**Which of the crystals of space group Pmmn has the wanted shear modulus?**

Here the question is which of 17 crystals of space group Pmmn has a shear modulus of 90.76 GPa, within 4.00 GPa. To answer it, I calculate the shear modulus with PET-OMat-S in UPET, one crystal at a time. From earlier calculations I already know the volume per atom of each candidate:

```
candidate	volume per atom (Å³)
TiNiSi2	13.62
CoCu	11.33
TiNbSiGe	16.04
NiPdSi2	13.07
Cu3Pb	16.13
NiIr	12.79
Ni3Ru	11.62
Ni3Pd	12.02
HfNbN2	11.28
HfVNi4	12.86
Mn3Fe3Ge2	11.62
ZrTiC2	11.68
VNi3	11.16
Sc4GaInN6	11.54
ScZrN2	11.81
ScInN2	12.28
Co3Ag	12.69
```

Earlier results on crystals of space group Pmmn link a larger volume per atom to a lower shear modulus in most cases, and I rely on that when picking candidates.

The first candidate is TiNiSi2. Its shear modulus comes out as 61.21 GPa.

Since the value is too low, I choose a crystal with a smaller volume per atom, namely Co3Ag at 12.69 Å³. Its result is 46.41 GPa.

I expected Co3Ag to come closer, but its result moved away from the target. The volume per atom is clearly not all that counts, so I continue. Since the value is too low, I choose a crystal with a smaller volume per atom, namely VNi3 at 11.16 Å³. Its result is 89.01 GPa.

With this crystal I have found the one with 90.76 GPa, after three runs in all.